This section follows a search through 9 crystals of space group Cmc2_1 that contain sulfur for a minimum direct gap of 1.32 eV, with a tolerance of 0.04 eV, where each candidate was calculated in turn with PBEsol in the unnamed plane-wave code.

Previous calculations supply the volume per atom for all candidates, listed in the table that follows.

```
candidate,volume per atom (Å³)
MgCd2S3,23.959
K2S3,26.099
MgPb2Se2S,26.393
MgCd2Se2S,26.184
Mg2CdSeS2,24.324
MgZn2S3,20.274
Cu2SiS3,17.056
Zn2CdSeS2,21.854
Mg2ZnSe2S,23.619
```

Since earlier results for crystals of space group Cmc2_1 that contain sulfur mostly pair a larger volume per atom with a smaller minimum direct gap, candidates were chosen with this in mind.

1. For Mg2ZnSe2S, the first candidate, the calculated minimum direct gap is 2.36 eV.
2. The value is too high, which points to a crystal with a larger volume per atom, and MgPb2Se2S, whose volume per atom is 26.393 Å³, yields 1.00 eV.
3. A linear estimate based on the last two results suggests a volume per atom of about 25.740 Å³. The nearest remaining candidate is K2S3, at 26.099 Å³, with a result of 1.30 eV.

The value is close enough to 1.32 eV to identify this crystal as the one sought, after three runs.